PBEsol calculations in SIESTA 5.4.2 are used to find the pressure that gives SrLa2SnO6 (P2_1/c) a mean nearest-neighbour distance of 2.176 Å. A result within 0.002 Å counts as a match. No setting other than 0, 1.5, 3 and 6 GPa is open for a run.

First run: 2.183 Å at 1.5 GPa. The last result was too high. The choice of the next setting follows from the fact that pressure usually brings the atoms closer together. That setting is 3 GPa. It yields 2.175 Å.

This is within the tolerance of the target. The search ends. Interpolation between the runs puts an exact value of 2.176 Å at about 2.81 GPa.